For ZrHfN (Cmmm), the density of states near the Fermi level should come to 0.634 states/eV per atom, within 0.007 states/eV per atom, and the task is to find the thickness of a film with (100) faces that does this. Calculations are made with AM05 in SIESTA. Structural relaxation was done beforehand with r2SCAN. For reference, the settings that can be run are 3.7, 7.5, 11.2 and 15 Å. Values in between cannot be computed directly.

The run at 11.2 Å comes out at 0.713 states/eV per atom.

The value is too high, but one point does not show the direction. I try 15 Å next, which gives 0.637 states/eV per atom.

This lies within the tolerance of the target, so the search ends here.